The task is to find the pressure at which the mean nearest-neighbour distance of Ga (Cmce) reaches 2.4866 Å, within 0.0080 Å. This is answered by calculations with r2SCAN in the unnamed code. The settings for which runs can be made are limited to 0, 5, 10 and 20 GPa. Values between or beyond these cannot be calculated.

The first run, at 10 GPa, gives 2.3921 Å.

It is known that pressure usually brings the atoms closer together. As the value so far is too low, the next setting lies on the side this indicates, and the run at 5 GPa gives 2.4326 Å.

Drawing a straight line through the last two points puts the target near -1.7 GPa. The next run is therefore made at 0 GPa, the nearest available setting, and gives 2.4885 Å.

With 2.4885 Å at 0 GPa, the target of 2.4866 Å is met. In total, three runs were needed.